**Selecting among films that contain tin by surface energy**

Which of 11 films that contain tin has a surface energy of 0.79 J/m², within 0.03 J/m²? The surface energy is calculated for one candidate at a time with PET-OMAD-S in UPET 0.3.1. For each candidate, the mean nearest-neighbour distance is already known from previous calculations. The table below shows these values.

```
candidate,crystal structure,film,mean nearest-neighbour distance (Å)
HgSn3(0001),P6_3/mmc,11.0 Å,3.22
Sc3Sn(111),Cu3Au type,7.7 Å,3.11
AuPdSn2(10-10),P-3m1,11.0 Å,2.71
Si5SnC2(010),Cm,8.9 Å,2.02
CuAuSnBi(11-20),P3m1,6.5 Å,2.66
IrSn4(110),Ccce,8.5 Å,2.64
Cu2AuSn(010),Cmcm,9.6 Å,2.62
SnO2(001),rutile,8.1 Å,2.01
Cs2SnCl6(111),Fm-3m,17.9 Å,2.71
InAuSn(0001),R-3m,15.3 Å,2.84
ZnSnSb2(110),I-42d,4.5 Å,2.66
```

Among films that contain tin, a larger mean nearest-neighbour distance has in earlier results mostly gone together with a lower surface energy. The search draws on this tendency.

We begin with HgSn3(0001), which gives 0.35 J/m².

The value lies below the target. A smaller mean nearest-neighbour distance is called for, and InAuSn(0001), at 2.84 Å, gives 0.47 J/m².

The next candidate, Cu2AuSn(010), has a smaller mean nearest-neighbour distance of 2.62 Å, since the last result was too low. It gives 0.80 J/m².

With this result the target is met within the tolerance. This crystal is the answer, and the search took three runs.